Which of 10 films with (100) faces has an electron affinity of 2.2 eV, to within 0.1 eV? The electron affinity is calculated with PBEsol in Quantum ESPRESSO, one candidate at a time. Earlier calculations give the band gap of each candidate, as listed below.

| candidate | crystal structure | film | band gap (eV) |
|---|---|---|---|
| YScO3(100) | C2/m | 17.5 Å | 3.7 |
| Cd3Hg2Se5(100) | I-4m2 | 4.3 Å | 1.5 |
| LaInO3(100) | Pnma | 11.9 Å | 2.3 |
| YSc4N5(100) | I4/m | 10.8 Å | 0.2 |
| Si5Ge4C(100) | Imm2 | 3.7 Å | 0.7 |
| Ga2PN(100) | Pmn2_1 | 3.5 Å | 2.6 |
| HfO2(100) | rutile | 9.6 Å | 4.3 |
| InCd2CuS4(100) | I-42m | 14.1 Å | 0.7 |
| GaIn2P3(100) | Imm2 | 4.0 Å | 1.7 |
| ZnSn2O3(100) | C2/m | 13.3 Å | 1.7 |

Earlier results suggest a rule for films with (100) faces. Those with a larger band gap mostly show a smaller electron affinity, and the next candidate is picked accordingly.

The search starts with InCd2CuS4(100), whose electron affinity comes out at 4.2 eV.

Since the value is too high, YScO3(100) is chosen for its larger band gap of 3.7 eV. Its result is 2.2 eV.

The crystal matches the target of 2.2 eV, so no further crystals need checking.